Task: find the share of Co replaced by Pt at which the maximum atomic spin moment of Co (fcc) reaches 1.78 μB, within 0.02 μB. Each trial is a PBEsol+SOC calculation in VASP 6.6.1. The crystal structures were relaxed beforehand with r2SCAN, a different method from the one used for these values. You may choose from 0, 12.5, 50 and 87.5 %, and no other settings are possible.

Starting at 50 %, the result is 1.83 μB. The value is too high. One run alone does not tell the direction, so we try 12.5 % next and get 1.77 μB. That is close enough to 1.78 μB to lie within the tolerance, so the search stops after two runs.